## A screen of crystals of space group P-6m2 by density

The target is a density of 4.7 g/cm³, within 0.2 g/cm³. There are 13 crystals of space group P-6m2 to choose from. Candidates are calculated one by one, using PBE in VASP.

No calculation is needed for the mean atomic mass. It is known for every candidate, as listed.

| candidate | mean atomic mass (u) |
|---|---|
| In3O2 | 75.3 |
| Sc2BP3 | 32.3 |
| Al2Pt | 83.0 |
| NbSnTe4 | 120.3 |
| GaAgI3 | 111.7 |
| ZnSi3N | 32.7 |
| GaBiSe4 | 99.1 |
| Sn2TeO3 | 68.8 |
| Si3Sn2 | 64.3 |
| MgH6 | 4.3 |
| Y2Ta2F | 111.7 |
| Al2C3 | 18.0 |
| Al2Cu | 39.2 |

Earlier results cover crystals of space group P-6m2. In them, the density is mostly higher where the mean atomic mass is higher. This helps decide which candidate to try.

The search begins with Al2Pt. The density is 8.8 g/cm³. This lies above the target. A lower mean atomic mass should help. Al2C3 is taken next, with a mean atomic mass of 18.0 u. The result is 2.4 g/cm³. Use a straight line through the two latest results. It suggests a mean atomic mass of about 41.4 u. The nearest candidate left is Al2Cu, at 39.2 u. It gives 4.4 g/cm³. The value is too low. The next crystal, Si3Sn2, has a higher mean atomic mass: 64.3 u. It gives 4.9 g/cm³. That is close enough to 4.7 g/cm³. So this crystal is the answer. It took four runs.